Candidates: 13 crystals that contain cobalt. Target: a volume per atom of 12.6 Å³, within 0.3 Å³. Method PBE, code VASP, one candidate per run. Known values of mean atomic mass for the candidates:

| candidate | structure | mean atomic mass (u) |
|---|---|---|
| MgZn3CoO5 | Imm2 | 36 |
| Dy6GaCo2 | Immm | 129 |
| Mn4CoBi2 | I4/mcm | 100 |
| Co2AgIr | P4/mmm | 104 |
| Co3Cu5 | P-6m2 | 62 |
| Co3Ir | Cu3Au type | 92 |
| Hf3Co2Cu2Sn4 | C2/m | 114 |
| CaCo3Si6 | Cmcm | 39 |
| CoNiGe2 | Pmn2_1 | 66 |
| Co2CuPd | P4mm | 72 |
| CoCuAuPt | Pmm2 | 129 |
| Nb4CoSi | P4/mcc | 76 |
| Ho2CoGe2 | C2/m | 107 |

For crystals that contain cobalt, previous results link a higher mean atomic mass to a larger volume per atom in most cases, which informs the next choice.

1. First calculated: CoCuAuPt, at 14.3 Å³.
2. To bring the value down, Hf3Co2Cu2Sn4 is taken next, with a lower mean atomic mass of 114 u. It gives 18.2 Å³.
3. The result for Hf3Co2Cu2Sn4 lies further from the target, although the mean atomic mass suggested otherwise. The search continues with this in mind. Since the value is above the target, a candidate with a lower mean atomic mass follows: Co2CuPd, at 72 u. Result: 12.4 Å³.

This crystal meets the criterion, so no further candidates are checked.